Using VASP 6.6.1 with rSCAN, candidates from 17 crystals of two elements are calculated one by one until the mean nearest-neighbour distance matches 2.0614 Å within 0.0600 Å. Below, the known mean atomic mass of each candidate is listed:

| candidate | structure | mean atomic mass (u) |
|---|---|---|
| YMg | CsCl type | 56.6 |
| BaCl2 | fluorite | 69.4 |
| VMo | CsCl type | 73.4 |
| BeO | wurtzite | 12.5 |
| GaAs | rock salt | 72.3 |
| VMo3 | Fm-3m | 84.7 |
| TaGe | zinc blende | 126.8 |
| InP | wurtzite | 72.9 |
| MoB | Cmcm | 53.4 |
| TaB2 | P6/mmm | 67.5 |
| Ni3Pt | Cu3Au type | 92.8 |
| ZnO | P4_2/mnm | 40.7 |
| TiPd3 | Cu3Au type | 91.8 |
| ZnSe | NiAs type | 72.2 |
| SiN2 | Pa-3 | 18.7 |
| Ge3Sn | P-4m2 | 84.1 |
| Al2Cu | antifluorite | 39.2 |

Among crystals of two elements, earlier results show that a higher mean atomic mass mostly goes with a larger mean nearest-neighbour distance. We use this to choose the next candidate.

First, VMo3 is calculated, giving 2.6899 Å. That is too high, so the next candidate should have a lower mean atomic mass: ZnO, with 40.7 u. It gives 1.9414 Å. Next, a linear estimate from the last two results gives a mean atomic mass of about 47.8 u, so MoB (53.4 u) is calculated. It gives 2.0803 Å. This crystal matches the target of 2.0614 Å within the tolerance, so it is the one we were looking for.